HfO2 (P4_2/nmc): choosing the thickness of a film with (100) faces to reach a given mean nearest-neighbour distance

To find the thickness of a film with (100) faces that gives HfO2 (P4_2/nmc) a mean nearest-neighbour distance of 2.0238 Å within 0.0020 Å, I ran a series of PBEsol calculations with VASP. I could run the calculations only at the following settings: 3.6, 7.1, 10.7 and 14.2 Å.

The first run, at 3.6 Å, gave 1.9741 Å.

At the extreme setting used first, the result came out too low. This left settings on one side only, and the following run, at 7.1 Å, gave 1.9997 Å.

The last step went the right way but not far enough, so I continued to 10.7 Å, which gave 2.0158 Å.

That step moved toward the target without reaching it. The next run, further on at 14.2 Å, gave 2.0236 Å.

This is within the tolerance, so the search ended there after four runs.